# Matching a desired effective electron mass within crystals with the cubic perovskite structure

Calculations with LDA in VASP were performed for one candidate at a time, in order to identify among 8 crystals with the cubic perovskite structure one whose effective electron mass is 0.24 mₑ, within 0.01 mₑ. For each candidate, the minimum direct gap is known from previous calculations and is shown in the table below.

\begin{tabular}{lr}
\hline
candidate & minimum direct gap (eV) \\
\hline
LiCdCl3 & 2.74 \\
KZnF3 & 5.84 \\
ZrSnO3 & 1.69 \\
PbZrO3 & 2.34 \\
BaZrO3 & 3.30 \\
CaTiO3 & 2.24 \\
CsCaH3 & 2.65 \\
CsPbBr3 & 1.16 \\
\hline
\end{tabular}

Earlier results for crystals with the cubic perovskite structure show that those with a larger minimum direct gap mostly have a larger effective electron mass. This relation was used to guide the choice of candidates.

The search was begun with CsCaH3, for which 0.41 mₑ was obtained. The target having been exceeded, CsPbBr3 was chosen for its smaller minimum direct gap of 1.16 eV. Its calculation gave 0.17 mₑ. According to a linear estimate, a minimum direct gap of about 1.59 eV is required. The nearest candidate left is ZrSnO3, at 1.69 eV, which gave 0.24 mₑ. This crystal is thus the one that was looked for, and no further candidates were calculated.